The minimum direct gap of SiC (wurtzite) is to be brought to 3.749 eV, within 0.010 eV, by choosing the biaxial strain in the (0001) plane. PBE calculations in Elk 10.4.9 are used. Calculations are available only at -0.75, 0, +0.75 and +1.5 %.

The search starts at 0 %. This gives 3.949 eV. The value is too high. With only one run, the direction is unclear. A run at -0.75 % gives 4.046 eV. A straight line through the last two runs reaches the target at about +1.55 %. The nearest available setting is +1.5 %. It gives 3.753 eV. The result lies within the tolerance. No further runs were needed.

Each run described above is listed below. The rows follow the order of the runs.

```
strain (%)  minimum direct gap (eV)
0                             3.949
-0.75                         4.046
1.5                           3.753
```